### Setting the strain along [111] under uniaxial stress so that Zr3Sn (Fm-3m) has the required Fermi velocity

Task: determine the strain along [111] under uniaxial stress for which the Fermi velocity of Zr3Sn (Fm-3m) equals 2.24 ×10⁵ m/s to within 0.01 ×10⁵ m/s, using PBE+SOC calculations in VASP. The crystal structures had previously been relaxed with PBEsol. Calculations can only be run at the following settings: 0, +1.5, +3 and +4.5 %.

The first run, at +1.5 %, gives 2.17 ×10⁵ m/s. The result is too low. To find the direction a second run is needed: at +4.5 % it gives 2.11 ×10⁵ m/s.

Reversing direction, at 0 % the result is 2.24 ×10⁵ m/s. This falls within the tolerance, which ends the search.

All the runs mentioned so far are given in the table below, in the order of calculation.

```
strain (%)  mean Fermi velocity (×10⁵ m/s)
1.5                                   2.17
4.5                                   2.11
0                                     2.24
```